For 13 crystals of two elements, the aim was to find one with a mean nearest-neighbour distance of 2.52 Å, within 0.04 Å. The mean nearest-neighbour distance was obtained one candidate at a time, with rVV10 in VASP.

Below, each candidate is given with its mean atomic mass, which was known in advance.

```
candidate         mean atomic mass (u)
HfO2 (I4_1/amd)                   70.2
CrBr3 (R-3)                       72.9
LaN (rock salt)                   76.5
FeNi (WC type)                    57.3
CdO (rock salt)                   64.2
HfIr (CsCl type)                 185.4
TeO2 (Aea2)                       53.2
Sb3As (Cm)                       110.1
TaO2 (Pa-3)                       71.0
Ta2O5 (C2/m)                      63.1
MnCl2 (P4/mmm)                    41.9
NiCl2 (P4/mmm)                    43.2
Hf2Sb (P4/nmm)                   159.6
```

Among crystals of two elements, earlier results indicate that the mean nearest-neighbour distance is mostly larger where the mean atomic mass is higher. This served as a guide in the search.

A value of 2.40 Å was obtained for CdO, the first candidate.

Too low a result was obtained, and the next candidate, CrBr3, was picked for its higher mean atomic mass of 72.9 u. Its result is 2.53 Å.

With this value the target of 2.52 Å is reached within the tolerance, and this crystal was taken as the answer after two runs.